Progress on a search of films that contain nitrogen by maximum atomic spin moment

The question is which of 9 films that contain nitrogen has a maximum atomic spin moment of 1.4 μB, within 0.1 μB. We calculate the maximum atomic spin moment with LDA in SIESTA 5.4.2, one candidate at a time. Before these calculations, the structures had already been relaxed with PBEsol. Earlier calculations already give the density of states near the Fermi level for every candidate. These values are collected here.

| candidate | crystal structure | film | DOS within 0.2 eV of the Fermi level (states/eV per atom) |
|---|---|---|---|
| Ti2CrN3(10-10) | P-3m1 | 10.3 Å | 0.46 |
| TiCrN2(110) | P4/mmm | 8.3 Å | 0.56 |
| Na2MnN2(11-20) | P-3m1 | 8.9 Å | 0.34 |
| HfTiCrN3(110) | I4mm | 8.6 Å | 0.27 |
| HfVN2(11-20) | P-6m2 | 8.9 Å | 0.64 |
| TaCrN2(010) | Cm | 4.1 Å | 0.78 |
| Zr2VN3(010) | Immm | 8.9 Å | 0.54 |
| CrN(11-20) | P6_3/mmc | 5.3 Å | 0.80 |
| NbVN2(11-20) | P-6m2 | 8.5 Å | 0.52 |

We let earlier results guide the search. For films that contain nitrogen, those with a higher density of states near the Fermi level have mostly shown a smaller maximum atomic spin moment.

A first run for HfTiCrN3(110) yields 3.0 μB. The target lies lower, so we went to a crystal with a higher density of states near the Fermi level: TiCrN2(110), at 0.56 states/eV per atom, which gives 2.4 μB. Too high. We therefore moved to a higher density of states near the Fermi level and took TaCrN2(010), with 0.78 states/eV per atom. It yields 1.3 μB. That matches the target of 1.4 μB within the tolerance, and the search ends after three runs.